# Matching a wanted bulk modulus within a set of crystals of four elements

Which of 11 crystals of four elements has a bulk modulus of 75.9 GPa, within 5.0 GPa? The bulk modulus is calculated for one candidate at a time, with PBEsol in VASP. Earlier calculations give the volume per atom of each candidate. The table lists these values.

```
candidate    structure  volume per atom (Å³)
AlGaCu2O4         Pnnm                10.437
Ba2CeRuO6        Fm-3m                14.732
AlGaInAs3         P3m1                24.580
In3AgSb2Te2      P-4m2                33.873
Ba2AuClO2         R-3m                25.151
Al4GaSb2As3      I-4m2                25.221
CdAg2SiS4        I-42m                21.576
Sr6SbPN2        P4/mmm                26.195
LuMgNO          P4/mmm                11.779
NbW2CN2          P-6m2                10.321
Ba2HfTiO6        Fm-3m                13.346
```

For crystals of four elements, earlier results link the volume per atom and the bulk modulus. A larger volume per atom mostly means a lower bulk modulus. The choice of candidates follows this rule. First, AlGaInAs3 is calculated. The result is 63.7 GPa. Since the value is too low, we move to a smaller volume per atom. The candidate is CdAg2SiS4 (21.576 Å³), which gives 69.0 GPa. Too low. A crystal with a smaller volume per atom is next. Ba2CeRuO6 has 14.732 Å³ and gives 154.0 GPa. The search ends without a match. From the results so far and the search rule, the wanted crystal should have a volume per atom between 14.732 Å³ and 21.576 Å³. No untried candidate lies in that range. The closest result was that of CdAg2SiS4, at 69.0 GPa.